# A wanted Debye temperature sought among crystals of three elements

A Debye temperature of 599 K, to within 10 K, is the aim of a search among 12 crystals of three elements. Candidates are calculated one at a time with PET-OMat-S in UPET. The table below gives the mean atomic mass, which is known beforehand for each candidate.

| candidate | structure | mean atomic mass (u) |
|---|---|---|
| Sr2MnS4 | I4/mmm | 51.2 |
| Ni3Au2Sn2 | Cm | 115.3 |
| AlFe2Sn | Heusler | 64.3 |
| TaSbO5 | Pm | 54.7 |
| AlCuRu | I4mm | 63.9 |
| Cr4AlGa | P4/nmm | 50.8 |
| Co3Rh2Ir | Cm | 95.8 |
| CrW2O9 | P4/mmm | 47.0 |
| TaMnO4 | C2/m | 50.0 |
| AlCo2Ge2 | P-3m1 | 58.0 |
| NbWSi4 | Amm2 | 64.8 |
| CoIr2Si6 | P-3m1 | 68.0 |

Among crystals of three elements, a lower Debye temperature is mostly seen where the mean atomic mass is higher, according to earlier results. This guides the selection.

For Cr4AlGa, taken first, the Debye temperature is found to be 518 K. Too low a value is obtained, so the search moves to a lower mean atomic mass. For CrW2O9, with 47.0 u, the result is 598 K. The target is met by this crystal, so no further candidates are examined.